Selecting from crystals that contain lead by formation energy

Question: which of 12 crystals that contain lead has a formation energy of -2.32 eV/atom, within 0.10 eV/atom? The formation energy is calculated one candidate at a time with r2SCAN in the unnamed plane-wave code. Known volumes per atom of the candidates, from earlier calculations:

| candidate | structure | volume per atom (Å³) |
|---|---|---|
| ZnPbTeSe | P3m1 | 32.78 |
| RbPb2AsBr2 | P-6m2 | 33.74 |
| ZrSnPb2O6 | Pmm2 | 14.18 |
| Ti2Pb3O7 | I4/mmm | 13.30 |
| CaGeSnPb5O2 | Amm2 | 24.89 |
| Ti2Pb2P3Cl3 | P-6m2 | 21.10 |
| LiSnPb | P6_3/mmc | 26.23 |
| Cs2Pb2O3 | R-3m | 27.38 |
| SrHf2PbO6 | P4mm | 14.13 |
| Ni3Pb2S2 | R-3m | 17.78 |
| Al4SnPbO8 | Pm | 14.17 |
| Si7Pb | Pm | 22.11 |

In earlier results for crystals that contain lead, volume per atom and formation energy mostly rise together: a larger volume per atom goes with a higher formation energy. The next candidate is chosen on that basis.

The search starts at Si7Pb, which gives a formation energy of 0.17 eV/atom. Too high. Ti2Pb3O7, whose volume per atom is 13.30 Å³, is smaller in volume per atom and gives -2.27 eV/atom. That is within the tolerance around the target of -2.32 eV/atom, so this crystal is the answer. The search took two runs.